We search 14 crystals of space group P4/mmm that contain nickel for a crystal whose density of states near the Fermi level is 0.47 states/eV per atom to within 0.03 states/eV per atom. Each candidate is calculated separately with LDA, using FLEUR MaX-R8.1. Before these calculations, all structures were relaxed with a different method, PBEsol. Each candidate is listed with its mean atomic mass, which is known beforehand.

\begin{tabular}{lr}
\hline
candidate & mean atomic mass (u) \\
\hline
Fe2CoNi & 57.33 \\
Al4CoNi3 & 42.87 \\
Fe5Co3Ni2 & 57.34 \\
Hf5Co4Ni & 118.69 \\
NbAl2Ni4Mo & 59.70 \\
FeNi6Pt & 75.39 \\
SrNiO2 & 44.58 \\
Fe2Ni5Pt & 75.03 \\
Fe6NiPt & 73.61 \\
MnFeNi5Pt & 74.92 \\
MnNi6Pt & 75.27 \\
CoNi & 58.81 \\
FeNiAu2 & 127.12 \\
Co5NiCu2 & 60.06 \\
\hline
\end{tabular}

For crystals of space group P4/mmm that contain nickel, earlier results suggest that the density of states near the Fermi level is mostly higher where the mean atomic mass is higher. We use this as a guide.

We start with Hf5Co4Ni, which gives 0.97 states/eV per atom. Since the result is above the target, the next candidate should have a lower mean atomic mass. We choose FeNi6Pt (75.39 u), which gives 1.32 states/eV per atom. FeNi6Pt does not follow the rule of thumb, since its result lies further from the target. So the mean atomic mass is not all that counts, and the search continues. Because the last result is too high, the next choice is Al4CoNi3, a crystal with a lower mean atomic mass (42.87 u). It gives 0.47 states/eV per atom. With this result inside the tolerance, the search stops here, after three runs.